### Locating a prescribed Young's modulus within crystals of space group P2_1 that contain oxygen

Which of 9 crystals of space group P2_1 that contain oxygen has a Young's modulus of 120 GPa, within 6 GPa? The Young's modulus is calculated for one candidate at a time with PBE in VASP.

The formation energy of each candidate has been calculated before. The table that follows reports these results.

| candidate | formation energy (eV/atom) |
|---|---|
| CsAsH2O4 | -1.3753 |
| Zr2TeSO2 | -2.2167 |
| ZrGeO4 | -2.4302 |
| HfSiN2O | -1.8281 |
| YNbO4 | -3.1139 |
| CsSbH2O4 | -1.2841 |
| HfWO4 | -2.5192 |
| ZrSiN2O | -1.7722 |
| TiSiN2O | -1.7073 |

Among crystals of space group P2_1 that contain oxygen, a higher formation energy has in earlier results mostly gone together with a lower Young's modulus. The search draws on this tendency.

Starting with YNbO4, we obtain 180 GPa. The value lies above the target. A higher formation energy is called for, and ZrGeO4, at -2.4302 eV/atom, gives 153 GPa. A linear estimate gives a formation energy of about -1.5946 eV/atom for the target. Of the candidates left, TiSiN2O lies closest, at -1.7073 eV/atom. It gives 124 GPa. TiSiN2O meets the target of 120 GPa with 124 GPa, after three runs.